### Finding the isotropic strain that gives CsPbBr3 (cubic perovskite) a set volume per atom

The task: find the isotropic strain that gives CsPbBr3 (cubic perovskite) a volume per atom of 41.93 Å³, within 0.20 Å³. We calculate with LDA in the unnamed code. Our data set gives results at 0, +0.6, +1.2, +1.8, +2.4 and +3 % only.

Run one uses 0 % and yields 38.42 Å³. Here a stretched lattice has more volume per atom. Our result is too low, so +0.6 % is the sensible next step. It yields 39.12 Å³. Fit a straight line to the last two points. It predicts the target at about +3.01 %. At +3 %, the nearest setting, we obtain 41.99 Å³. That is close enough to 41.93 Å³, and we stop here after three runs.